Which biaxial strain in the (001) plane gives ZrHf3O8 (Amm2) a minimum direct gap of 4.36 eV, to within 0.02 eV? Calculations with PBEsol in Quantum ESPRESSO are used to find out. These calculations start from structures relaxed with PBE. Consider only -0.8, 0, +0.8 and +1.6 %, since runs at any other setting are not possible here.

The first run, at 0 %, gives 4.47 eV. The value is above the target, and a single point gives no direction. We therefore try +1.6 %, which gives 4.19 eV.

Drawing a straight line through the last two results puts the target near +0.63 %. The closest setting available is +0.8 %. It gives 4.35 eV. The value is accepted. In total, three runs were made.